The task is to find, among 9 crystals that contain strontium, a crystal with an exciton binding energy of 0.423 eV, within 0.008 eV. Each candidate is calculated in turn with HSE06+BSE in VASP. Structural relaxation was done in a separate step with HSE06, ahead of these calculations.

Earlier work has given us the refractive index at 589 nm with excitons for all candidates, shown in the following table.

```
candidate,structure,"refractive index at 589 nm, with excitons"
SrF2,fluorite,1.56
SrHfO3,R-3c,2.06
SrZrO3,R-3c,2.12
Sr2ZrHfO6,I4/m,2.16
BaSrZr2O6,Imm2,2.21
SrTiO3,I4/mcm,2.49
Sr2NbAlO6,P4/mmm,2.16
SrTiO3,R-3c,2.52
SrNbNO2,P4mm,2.29
```

Earlier results give us a hint for crystals that contain strontium. Those whose refractive index at 589 nm with excitons is higher mostly have an exciton binding energy that is smaller, so we pick candidates with that in mind.

The first candidate is SrTiO3 (I4/mcm), with an exciton binding energy of 0.394 eV.

We need to go up, so we try a lower refractive index at 589 nm with excitons: SrNbNO2 at 2.29, which gives 0.419 eV.

That meets the target of 0.423 eV, and this crystal is the one we were after.